Finding a target maximum zone-centre phonon frequency without LO shift among crystals of three elements

The question here is which of 12 crystals of three elements reaches a maximum zone-centre phonon frequency without LO shift of 401.1 cm⁻¹, within 20.0 cm⁻¹. Candidates are calculated one after the other with r2SCAN, using VASP 6.6.1. Previous calculations provide the volume per atom of each candidate. They are summarised in the table below.

| candidate | structure | volume per atom (Å³) |
|---|---|---|
| Cs2TeI6 | Fm-3m | 46.77 |
| Ba2AuAs | Heusler | 31.74 |
| Cd2TeSe | I-42d | 31.94 |
| CaGa2P2 | P6_3/mmc | 20.95 |
| MgSnN2 | R3m | 14.06 |
| CaMn2Sb2 | P-3m1 | 26.48 |
| KNiF3 | cubic perovskite | 12.88 |
| ThPd2Si2 | I4/mmm | 17.85 |
| In4As3P | P-43m | 27.77 |
| SrAlGa | P-6m2 | 26.80 |
| B2SbP | P-4m2 | 14.65 |
| NiIrSi4 | P4/mmm | 14.12 |

Within crystals of three elements, previous results show an opposite trend between the two properties: as the volume per atom increases, the maximum zone-centre phonon frequency without LO shift mostly decreases. The next candidate is chosen with this in mind. The search starts with MgSnN2, whose maximum zone-centre phonon frequency without LO shift turns out to be 679.0 cm⁻¹. That is above the target. The next candidate therefore has a larger volume per atom: In4As3P, at 27.77 Å³, which gives 297.1 cm⁻¹. By a linear estimate from the last two results, the target corresponds to a volume per atom near 24.04 Å³. The closest remaining candidate is CaMn2Sb2 (26.48 Å³), which yields 213.5 cm⁻¹. CaMn2Sb2 did not follow the rule of thumb: its result lies further from the target. The volume per atom is therefore not all that matters. The search goes on. To bring the result up, the search picks a crystal with a smaller volume per atom: ThPd2Si2 (17.85 Å³). It gives 412.2 cm⁻¹. This is the crystal that was looked for, found after four runs.